Question: what share of Si replaced by Pb gives Si3Ge5Sn2 (C2) a bulk modulus of 56.0 GPa, within 3.0 GPa? Runs at several settings with MACE-MPA-0 in MACE answer it. Only the following settings can be run: 0, 33.3, 66.7 and 100 %.

The first run, at 100 %, gives 34.6 GPa. Next run: 33.3 %, which gives 48.5 GPa. It was chosen because the first run used a setting at one end of the range and gave too low a value, so all remaining candidates lie on one side. Not far enough yet. The next setting, 0 %, lies further in the same direction and gives 61.4 GPa. The search ends without a match. The target 56.0 GPa lies between the results for 0 % and 33.3 %, which are neighbouring settings, but neither result is within the tolerance. The closer one is 0 %, with 61.4 GPa. A straight line between the two results reaches the target at about 14 %.